For SrAl2GaSi (P-3m1), the volume per atom depends on the strain along [1-100] under uniaxial stress. Runs with r2SCAN in the unnamed plane-wave code find the strain along [1-100] under uniaxial stress that gives 23.084 Å³, within 0.020 Å³. Only the settings -2, -1, 0, +1 and +2 % can be computed.

At +2 %, the first run gives 23.407 Å³. The value so far is too high. Since stretching a crystal usually gives it more volume, the next setting is +1 %. It gives 23.312 Å³. Drawing a straight line through the last two results points to about -1.4 %. The next run is at -1 %, the nearest possible. It gives 23.165 Å³. A linear estimate from the last two runs gives about -2.1 %. The run is made at -2 %, the nearest setting. Result: 23.080 Å³. This matches 23.084 Å³ within the tolerance. The search stops after four runs.